Our aim is a pressure of 2.5 GPa for LaRe (CsCl type), within 0.7 GPa, by choosing the volume per atom. We find the right setting through PBE calculations done with the unnamed plane-wave code. For this question, results are available only for 21.744, 22.089, 22.55, 23.47, 23.93, 24.62 and 25.311 Å³.

Our starting point is 25.311 Å³. There the result is −7.2 GPa. The result is too low. Physics helps with the next choice here: a smaller volume means a higher pressure. Following this, we move to 23.47 Å³, which gives −1.7 GPa. A linear estimate from the last two runs points to about 22.06 Å³. The nearest setting we can use is 22.089 Å³, and it gives 4.2 GPa. By a linear estimate through the last two runs, the target lies near 22.49 Å³. The run at 22.55 Å³, the nearest available setting, gives 2.0 GPa. With this, the target of 2.5 GPa is met within the tolerance, and we stop.